**Finding a set refractive index at 589 nm with excitons among crystals that contain oxygen**

Among 11 crystals that contain oxygen, which one has a refractive index at 589 nm with excitons of 1.904, within 0.020? HSE06+BSE calculations in VASP are run for one candidate at a time. Structures were relaxed with r2SCAN before these calculations.

The mean atomic mass of each candidate is already known:

| candidate | mean atomic mass (u) |
|---|---|
| Mg4ZnO5 (I4/mmm) | 24.3 |
| BeO (P4_2/mnm) | 12.5 |
| SiGeO4 (Cmmm) | 27.5 |
| Mg2GaIn3O8 (R-3m) | 42.2 |
| Si3GeN4O2 (P1) | 24.5 |
| SrHfO3 (R-3) | 62.8 |
| La2ZnSiO6 (R-3) | 46.7 |
| ScAlSb2O6 (R3m) | 41.1 |
| BaSrTaAlO6 (F-43m) | 52.9 |
| CaAlPO (P6_3mc) | 28.5 |
| Ge3SnO8 (Immm) | 38.7 |

For crystals that contain oxygen, mean atomic mass and refractive index at 589 nm with excitons mostly rise together: a higher mean atomic mass, a higher refractive index at 589 nm with excitons. This guides which candidate comes next. Starting with La2ZnSiO6 gives a refractive index at 589 nm with excitons of 2.174. Above the target. A lower mean atomic mass is needed, so CaAlPO comes next, with 28.5 u. Its result is 2.618. The rule of thumb fails for CaAlPO. Its result lies further from the target. Other things than the mean atomic mass matter too. Search continues. With the result above the target, the next choice is BeO, which has a lower mean atomic mass of 12.5 u. Its result is 1.741. This is too low. The next candidate is Mg4ZnO5, whose mean atomic mass is higher, at 24.3 u. It gives 1.896. That matches 1.904. Search done after four runs.